Problem: which of 14 crystals of space group P4/mmm that contain oxygen has an effective electron mass of 0.25 mₑ, within 0.01 mₑ? I calculate the effective electron mass with LDA in VASP, one candidate at a time.

Earlier calculations give the band gap of each candidate, as listed below.

| candidate | band gap (eV) |
|---|---|
| SrCaHf2O6 | 3.62 |
| LuAl2BiO6 | 2.51 |
| BaCaSn2O6 | 1.56 |
| Ca2ZrHfO6 | 3.39 |
| NaTaSO2 | 1.26 |
| Ba3ZrHf2O9 | 3.32 |
| MgZnO2 | 1.76 |
| InPb2PO6 | 0.41 |
| HfSnPb2O6 | 2.45 |
| LaLuAl2O6 | 3.16 |
| La2AlGaO6 | 3.39 |
| ZrSn2Pb3O9 | 2.19 |
| BaSrZr2O6 | 3.19 |
| SrTi2PbO6 | 1.86 |

In earlier results for crystals of space group P4/mmm that contain oxygen, the effective electron mass is mostly larger when the band gap is larger. This tells me which candidate to try.

The first candidate is BaSrZr2O6. Its effective electron mass is 0.47 mₑ.

Too high. I move to a smaller band gap and choose BaCaSn2O6 (1.56 eV), which gives 0.21 mₑ.

To bring the value up I need a larger band gap, so I calculate MgZnO2 (1.76 eV) and find 0.25 mₑ.

With this I have found the crystal for the target of 0.25 mₑ after three runs.